For TiO2 (I4_1/amd), the pressure is varied until the calculated mean nearest-neighbour distance equals 1.9214 Å within 0.0008 Å. All runs use PET-OMAD-S in UPET. Calculations are available only at the settings 0, 2, 4 and 6 GPa.

Starting at 0 GPa, the calculation produces 1.9264 Å. At this stage the value was too high. It is known that pressure usually brings the atoms closer together. The search therefore turned to 2 GPa, and the result was 1.9209 Å. That result is within the tolerance, and the search is complete after two runs. If the results are interpolated, the setting that gives exactly 1.9214 Å is about 1.82 GPa.